The target is a band gap of 1.049 eV, with a tolerance of 0.050 eV. The candidates are 14 crystals that contain gallium. The band gap comes from PBE+D3(BJ) calculations in CP2K, one crystal at a time.

Below is the mean nearest-neighbour distance for every candidate. These values were calculated earlier.

| candidate | structure | mean nearest-neighbour distance (Å) |
|---|---|---|
| GaAlN2 | R3m | 1.91 |
| GaInN2 | P-4m2 | 2.03 |
| Al3GaSbAs3 | Ima2 | 2.48 |
| GaN | NiAs type | 2.15 |
| AlGaTeSe2 | R3m | 2.63 |
| AlGaBiAs | R3m | 2.54 |
| AlGa2InAs3P | Pm | 2.45 |
| Ga4AsP3 | P-43m | 2.38 |
| AlGaAsN | Pmm2 | 2.10 |
| AlGa2As3 | C222 | 2.46 |
| Ga3InAs2N2 | Amm2 | 2.17 |
| Ga3Sb2As4P | R3m | 2.51 |
| GaAs | wurtzite | 2.47 |
| GaBiTeSe2 | R3m | 2.81 |

Earlier data on crystals that contain gallium link the mean nearest-neighbour distance to the band gap. A larger mean nearest-neighbour distance there mostly means a smaller band gap. This directs the search. First candidate: Ga3Sb2As4P, with a band gap of 0.000 eV. The value falls short. Moving to a smaller mean nearest-neighbour distance, the next candidate is GaN (2.15 Å). It gives 1.064 eV. This crystal is the match. The search took two runs.